# Worked example: choosing among boron-doped crystals by maximum gap near the Fermi level

In this exercise we search among 10 boron-doped crystals for one whose maximum gap near the Fermi level is 3.558 eV within 0.100 eV. Each candidate is calculated in turn with LDA in VASP.

Earlier calculations give the distance to the site's neighbours of each candidate, as listed in the table below.

```
candidate   crystal structure                     defect  mean distance to neighbours (Å)
IrSbS                  Pmn2_1  B-doped, cell of 24 atoms                             2.38
SiO2                   P3_221  B-doped, cell of 27 atoms                             1.46
Si4SnC5                   R3m  B-doped, cell of 40 atoms                             1.95
SnSiO4                     Pc  B-doped, cell of 24 atoms                             1.47
Zn4Si3GeN8                P-4  B-doped, cell of 32 atoms                             1.62
SiGeO4                   Cmmm  B-doped, cell of 24 atoms                             1.93
SiC                      P3m1  B-doped, cell of 40 atoms                             1.94
La2Si3O9               P6_3/m  B-doped, cell of 28 atoms                             1.46
Si3GeO8                  C2/m  B-doped, cell of 36 atoms                             1.91
ZnCdTe2                 P-4m2  B-doped, cell of 32 atoms                             2.34
```

Earlier results for boron-doped crystals show that distance to the site's neighbours and maximum gap near the Fermi level mostly move in opposite directions, so that a larger distance to the site's neighbours tends to go with a smaller value of maximum gap near the Fermi level. We use this to guide the choice among the candidates. The search opens with B-doped Si3GeO8, whose maximum gap near the Fermi level is 3.978 eV. The value lies above the target, so the next candidate should have a larger distance to the site's neighbours. We take B-doped Si4SnC5, with 1.95 Å, and obtain 1.176 eV. The value lies below the target, so the next candidate should have a smaller distance to the site's neighbours. We take B-doped SiGeO4, with 1.93 Å, and obtain 3.559 eV. This is the crystal we were looking for, and it took three runs to find it.